Which biaxial strain in the (001) plane gives HfSiO4 (Cmmm) the wanted band gap

The goal is the biaxial strain in the (001) plane at which HfSiO4 (Cmmm) has a band gap of 2.072 eV, to within 0.010 eV. Runs use PBE in VASP 6.6.1. Settings available for runs: -3, -2, -1 and 0 %. Intermediate values are not covered.

A first run at 0 % yields 1.833 eV. −2 % is tried next and gives 1.982 eV. It was the only direction left, because the first run used an extreme setting and its value was too low.

A linear estimate from the last two points puts the target near −3.2 %. We run at −3 %, the closest setting, and get 2.068 eV. With 2.068 eV at −3 %, the target of 2.072 eV is reached after three runs.

The runs discussed on this page are summarised in the table below, in the order they were made.

```
strain (%),band gap (eV)
0,1.833
-2,1.982
-3,2.068
```